The aim of this part of the work was to locate the biaxial strain in the (10-10) plane for which the mean nearest-neighbour distance of GaIn3O6 (R3) equals 2.0540 Å within a tolerance of 0.0010 Å. The calculations were carried out with PBEsol in VASP. Since runs are possible only at -1.6, -0.8, 0, +0.8 and +1.6 %, the answer is restricted to these values.

The search started from 0 %, which gives a value of 2.0497 Å. It is known that stretching a crystal usually moves its atoms apart. As the current result was too low, this pointed to +1.6 % as the next setting, and the run there gave 2.0581 Å. Drawing a straight line through the last two points suggests that the target is reached at roughly +0.82 %. At the nearest available setting, +0.8 %, the calculation yields 2.0538 Å. This is close enough to the target of 2.0540 Å to fall within the tolerance, which ended the search.